The biaxial strain in the (0001) plane at which AlInO3 (R3m) reaches a target minimum direct gap

We look for the biaxial strain in the (0001) plane that brings the minimum direct gap of AlInO3 (R3m) to 2.605 eV within 0.030 eV, using PBEsol in ABINIT. The set of possible settings consists of -2.4, -1.2, 0, +1.2 and +2.4 % and nothing in between.

We start at 0 % and obtain 2.415 eV.

This falls short of the target, and one point cannot tell the direction. A second run at −2.4 % gives 2.696 eV.

The last two runs, joined by a straight line, reach the target near −1.6 %. The run at −1.2 %, the nearest setting, returns 2.554 eV.

We find no setting that satisfies the tolerance. The target 2.605 eV falls between the results of the adjacent settings −2.4 % and −1.2 %. The nearer one is −1.2 %, at 2.554 eV, and a straight line through both results crosses the target at about −1.6 %.